Runs with PET-MAD-S 1.6 in UPET were used to locate the biaxial strain in the (100) plane at which the volume per atom of HfTa2Nb3C6 (Cm) equals 11.688 Å³ to within 0.040 Å³. We can run the calculations at -3, -1.5, 0, +1.5 and +3 % and at no other setting.

Starting at 0 %, the result is 11.377 Å³. So far the value is too low. The next setting follows from the fact that stretching a crystal usually gives it more volume, which points to +1.5 %. Its result is 11.568 Å³.

From the last two runs, a linear estimate lands at about +2.4 %. At +3 %, the closest setting available, the result is 11.777 Å³. Settings +1.5 % and +3 % are neighbours, and their results enclose 11.688 Å³. Neither is close enough. The nearest result is 11.777 Å³, from +3 %. Drawing a straight line between the two, the target would be reached near +2.4 %.